How the net spin moment per atom of ScTaCo2 (P4/mmm) depends on thickness of a film with (110) faces

The question is at which thickness of a film with (110) faces the net spin moment per atom of ScTaCo2 (P4/mmm) reaches 0.24 μB, within 0.01 μB. I answered it with PBE calculations in the unnamed plane-wave code. I can only run it at 6.5, 8.7, 10.9 and 13.1 Å.

I started at 10.9 Å. That gives 0.18 μB.

This is too low. I needed a second point to see the direction. At 8.7 Å I get 0.15 μB.

That step went the wrong way. So I tried 13.1 Å, on the other side. It gives 0.24 μB.

That is close enough to the target of 0.24 μB, and I stopped there.

For reference, this is the full list of runs in order.

```
thickness (Å)	net moment per atom (μB)
10.9	0.18
8.7	0.15
13.1	0.24
```